Among 15 films with (11-20) faces that contain phosphorus, we looked for one with an electron affinity of 3.690 eV, allowing 0.080 eV, and evaluated the candidates one by one with PBE0@PBE in GPAW 26.7.0. Before the calculations, the structures were relaxed with a different method, PBE.

For each candidate the band gap is already known from earlier calculations:

```
candidate	crystal structure	film	band gap (eV)
GaP(11-20)	R-3m	5.8 Å	1.37
AlIn2AsP2(11-20)	P3m1	6.2 Å	1.92
AlGa2As2P(11-20)	P3m1	4.0 Å	3.23
Ga2AsP(11-20)	R3m	6.0 Å	1.67
Li2ZnCdP2(11-20)	R3m	4.2 Å	2.81
BaMg2P2(11-20)	P-3m1	13.2 Å	2.77
Mg2PBr(11-20)	R3m	4.2 Å	3.25
Al2GaAsP2(11-20)	P3m1	3.9 Å	3.47
Al4SbAs2P(11-20)	–	8 Å, Sb at the surface	2.22
GaAlP2(11-20)	P3m1	3.9 Å	3.59
Al3As2P(11-20)	P3m1	4.0 Å	3.47
Al8SbAs4P2N(11-20)	–	8 Å, N at the surface	2.57
GaInAsP(11-20)	P3m1	8.3 Å	2.62
GaInP2(11-20)	R3m	6.1 Å	1.88
AlP(11-20)	wurtzite	7.8 Å	3.32
```

Among films with (11-20) faces that contain phosphorus, a larger band gap has mostly gone with a smaller electron affinity in earlier results, and this guides which candidate to try.

For AlP(11-20), the first candidate, the electron affinity is 3.360 eV.

Since the result is too low, we chose Li2ZnCdP2(11-20), whose band gap is smaller at 2.81 eV, and obtained 2.229 eV.

The result for Li2ZnCdP2(11-20) moved away from the target, against the rule of thumb, so the band gap is clearly not all that counts. We continued the search nonetheless. Since the result is too low, we chose GaP(11-20), whose band gap is smaller at 1.37 eV, and obtained 4.312 eV.

Joining the last two results by a straight line suggests a band gap of roughly 1.80 eV. The closest remaining candidate is GaInP2(11-20), at 1.88 eV, which yields 4.174 eV.

The result exceeds the target, so the next choice was Al8SbAs4P2N(11-20), with its larger band gap of 2.57 eV. It gives 3.397 eV.

A straight line through the last two results puts the target at a band gap of about 2.31 eV. Of the remaining candidates, Al4SbAs2P(11-20) (2.22 eV) comes nearest, and it gives 3.646 eV.

This is within the tolerance, so the crystal sought has been found after six runs.